Finding the number of layers at which the minimum direct gap of CdCl2 (R-3m) is 4.90 eV, within 0.02 eV, took several HSE06@PBE calculations in GPAW 26.7.0, which I describe below. I should add that the structures used here had already been relaxed with PBE+D3(BJ). Bear in mind that the calculations can be set up at 1, 2, 3 and 4 layers and at no other settings.

To begin with I tried 3 layers, which gave 4.94 eV. It was too high, and without a second point I had no idea which way to go, so I ran 4 layers as well, giving 4.90 eV. This run, at 4 layers, gave 4.90 eV, which is close enough to 4.90 eV, and so two runs were enough.